Here is our question. Which of 11 crystals that contain carbon has a density of 2.317 g/cm³, within 0.300 g/cm³? We calculate the density for one candidate at a time, using MACE-MPA-0 in MACE. Before starting, look at the mean atomic mass. The table gives it for all candidates.

\begin{tabular}{lr}
\hline
candidate & mean atomic mass (u) \\
\hline
TiTa2VC2 (P3m1) & 80.79 \\
ZrTa4C5 (R-3m) & 87.51 \\
TiNbCN (Pmm2) & 41.70 \\
Si7Ge3SnC5 (Cm) & 37.08 \\
CdCuC2O6 (R-3) & 29.60 \\
BaCO3 (R3m) & 39.47 \\
LuNiC2 (Amm2) & 64.42 \\
Li2MgC2O6 (R-3) & 14.38 \\
CrC (rock salt) & 32.00 \\
Ta2Nb2SiC3 (R3m) & 76.48 \\
Zr4Al2CO (P-31m) & 55.86 \\
\hline
\end{tabular}

Earlier results for crystals that contain carbon show a trend. Those with a higher mean atomic mass mostly have a higher density. We use this to guide our choice.

Let us begin with CrC. Its density is 6.557 g/cm³. The result is above what we want. We turn to Li2MgC2O6, which has a lower mean atomic mass of 14.38 u. Its calculation gives 2.494 g/cm³. That is a match. The crystal meets the target of 2.317 g/cm³, and the search ends after two runs.